I want the pressure at which the band gap of Sr2TiO4 (I4/mmm) reaches 2.05 eV, within 0.01 eV. I calculate it with PBE in GPAW 26.7.0. My choice is limited to 0, 5, 10 and 15 GPa.

I start at 0 GPa. It gives 1.99 eV.
I started at one end of the available settings and the value was too low. Every remaining setting lies on one side. With 10 GPa the value is 2.10 eV.
A linear estimate gives about 5.5 GPa. I take 5 GPa, the nearest setting, and get 2.05 eV.
That is within the tolerance, so I stop here.